Among 14 crystals of two elements, we search for one with a density of 3.3 g/cm³ within 0.6 g/cm³, calculating each candidate separately with PBEsol in VASP. For every candidate, the mean atomic mass is known in advance:

```
candidate     structure  mean atomic mass (u)
MnGa          CsCl type                 62.33
Ni4Ru5           I4/mmm                 82.24
Fe2Ni      antifluorite                 56.79
PdIr               Pmmm                149.32
NbRu               Cmmm                 96.99
CdSb4            P2_1/c                119.89
FeAs          NiAs type                 65.38
GdIn3        Cu3Au type                125.43
YMg           CsCl type                 56.61
Au3Bi2            P-3m1                201.77
PdPt3             Fm-3m                172.91
AlN            P6_3/mmc                 20.49
YC2              P6/mmm                 37.64
Al3Ag2            P-3m1                 59.34
```

Here we rely on earlier results for crystals of two elements, in which a higher mean atomic mass mostly goes together with a higher density.

To start, we take YC2, which gives 6.5 g/cm³.

To bring the result down, the search picks a crystal with a lower mean atomic mass: AlN (20.49 u). It gives 3.5 g/cm³.

Since this crystal meets the target, the search is complete after two runs.